## Finding the thickness of a hydrogen-capped film with (001) faces that gives Sn (diamond) the wanted ionisation energy

We want to find the thickness of a hydrogen-capped film with (001) faces at which Sn (diamond) has an ionisation energy of 4.955 eV, within 0.010 eV. The runs are done with revPBE in SIESTA 5.4.2. Keep in mind that calculations are available only at 5, 6.6, 8.3 and 10 Å, so the answer has to be one of these settings.

The first run, at 8.3 Å, gives 4.935 eV. Since the result lies below the target and a single run shows no trend, we add a run at 5 Å. It gives 5.344 eV. The results at 5 Å and 8.3 Å lie on either side of the target. A run at 6.6 Å, between the two, gives 4.961 eV. The result lies within the tolerance, and we are done.